Choosing the biaxial strain in the (0001) plane for a target volume per atom in Li2TaNbO6 (R-3)

This section looks for the biaxial strain in the (0001) plane that brings the volume per atom of Li2TaNbO6 (R-3) to 11.01 Å³ within 0.03 Å³. Each run is a MACE-MPA-0 calculation in MACE. You can pick from 0, +1.2, +2.4 and +3.6 %, and no other settings are possible for the runs.

Starting at +1.2 %, we obtain 11.19 Å³. We know that stretching a crystal usually gives it more volume. With the current value too high, that points towards 0 %, and the run there gives 11.02 Å³. This value is close enough to the target, and we stop after two runs.